Among 14 crystals of space group Imm2, the workflow seeks one with a maximum zone-centre phonon frequency without LO shift within 20.00 cm⁻¹ of 177.47 cm⁻¹, calculating the maximum zone-centre phonon frequency without LO shift with PBEsol in the unnamed code for one candidate at a time.

The following table gives the mean atomic mass of every candidate, known in advance.

| candidate | mean atomic mass (u) |
|---|---|
| Al2In3P5 | 55.3 |
| In2AuSb3 | 132.0 |
| BaSrHf2O6 | 67.8 |
| LuYGa2O6 | 49.9 |
| Ga5Sb3As2 | 86.4 |
| Zn5TeSe2S2 | 67.7 |
| GaIn2As3 | 87.4 |
| MgCd2SeS2 | 65.4 |
| Cu2GeS3 | 49.3 |
| TaNbAsP | 94.9 |
| LuYIn2O6 | 59.0 |
| LuYAl2O6 | 41.4 |
| Be4PbSe4S | 59.1 |
| MgCdHg3Se5 | 113.3 |

In earlier results on crystals of space group Imm2, mean atomic masses and maximum zone-centre phonon frequencies without LO shift mostly move in opposite directions, a higher mean atomic mass going with a lower maximum zone-centre phonon frequency without LO shift. The search relies on this.

Starting with Al2In3P5, the result is 423.54 cm⁻¹. Since the value is too high, the next candidate is Ga5Sb3As2, whose mean atomic mass is higher (86.4 u). Result: 250.12 cm⁻¹. The linear estimate from the last two results is a mean atomic mass of about 99.4 u. The closest candidate left is TaNbAsP, at 94.9 u, which gives 382.09 cm⁻¹. For TaNbAsP, the result moved the wrong way despite its mean atomic mass, so the rule of thumb is not exact. The search goes on. To lower the result, MgCdHg3Se5 is tried, with a higher mean atomic mass of 113.3 u. It gives 282.98 cm⁻¹. The result lies above the target, so the search moves to a higher mean atomic mass. In2AuSb3, at 132.0 u, gives 172.39 cm⁻¹. The search stops here, since this crystal matches 177.47 cm⁻¹.